Selecting from films that contain manganese by surface energy

Which of 14 films that contain manganese reaches a surface energy of 1.28 J/m², within 0.08 J/m²? Each candidate is calculated in turn with SevenNet-0 in SevenNet. Earlier calculations supply the mean nearest-neighbour distance of the candidates, which the table below collects.

```
candidate       crystal structure    film  mean nearest-neighbour distance (Å)
CsMn2P2(101)               I4/mmm   7.4 Å                                2.458
MnFe6(100)                   C2/m   8.9 Å                                2.404
MnB2(11-20)                P6/mmm   4.5 Å                                1.866
MgMnGe(001)                P4/nmm  12.9 Å                                2.585
MnSi(001)                   P2_13   6.7 Å                                2.333
MnCoB2(100)                Pmn2_1   9.0 Å                                1.948
MnFe5(100)                   C2/m   6.8 Å                                2.430
MnGa(101)                  P4/mmm   8.7 Å                                2.602
Mn2AlB2(100)                 Cmmm   7.2 Å                                2.018
MnFe2Ni9(0001)              P-3m1  18.2 Å                                2.483
MnGaCo2(110)              Heusler   8.0 Å                                2.454
KMnP(100)                  P4/nmm   9.5 Å                                2.560
MnBi(10-10)             NiAs type   3.7 Å                                2.812
Mn2ZnNi(110)               P4/mmm   8.2 Å                                2.487
```

Among films that contain manganese, a larger mean nearest-neighbour distance has mostly come with a lower surface energy in earlier results, which guides the selection.

The first candidate is MnFe2Ni9(0001), with a surface energy of 1.70 J/m². Too high. Moving to a larger mean nearest-neighbour distance, the next candidate is MnGa(101) (2.602 Å), which gives 1.24 J/m². The crystal sought is thus found, its value meeting the target of 1.28 J/m² within the tolerance.